This search looks for the biaxial strain in the (001) plane that brings the mean nearest-neighbour distance of MgZnCd4Te6 (Cm) to 2.7468 Å, to within 0.0006 Å, using PET-MAD-S 1.6+D3(BJ) calculations in UPET. The set of permitted settings is limited to -0.5, 0, +0.5 and +1 %.

The first run, at +1 %, gives 2.7547 Å. It is known that stretching a crystal usually moves its atoms apart. As the value so far is too high, +0.5 % is the appropriate next setting. It yields 2.7511 Å. A straight line through the last two runs reaches the target at about -0.10 %. The nearest available setting is 0 %, which gives 2.7469 Å. This value is close enough to the target, and the search stops here.

For reference, the runs described above appear below in the order of execution.

| strain (%) | mean nearest-neighbour distance (Å) |
|---|---|
| 1 | 2.7547 |
| 0.5 | 2.7511 |
| 0 | 2.7469 |